Finding a crystal with a target effective hole mass among crystals of space group P2/m

We have 10 crystals of space group P2/m and want one with an effective hole mass of 0.525 mₑ, give or take 0.010 mₑ. Each candidate gets its own PBE calculation in SIESTA. Before these calculations, PBEsol relaxes the crystal structures.

Each candidate's band gap comes from earlier calculations and appears in the table below.

| candidate | band gap (eV) |
|---|---|
| Na3Li3I2Cl4 | 3.13 |
| RbMg4ScAs4 | 0.43 |
| YAl5N6 | 1.90 |
| Y4Sc3InN8 | 0.37 |
| Li4ScNbN4 | 0.91 |
| YSc2Al3N6 | 0.72 |
| Sc3AlInN5 | 0.97 |
| KSc2AgS4 | 1.32 |
| NaScZn4N4 | 1.00 |
| Sc2AlGaN4 | 0.95 |

Earlier results for crystals of space group P2/m show that those with a larger band gap mostly have a larger effective hole mass as well. This trend guides the choice of candidates.

We begin with Li4ScNbN4, which gives 0.482 mₑ. That is too low, so we pick a crystal with a larger band gap: KSc2AgS4, with 1.32 eV. It gives 0.456 mₑ. KSc2AgS4 goes the wrong way, which shows that the band gap alone does not decide the outcome. We carry on. To raise the value, we try YAl5N6, with a band gap of 1.90 eV, which is larger. It returns 0.523 mₑ. With that, the search finds its crystal and ends.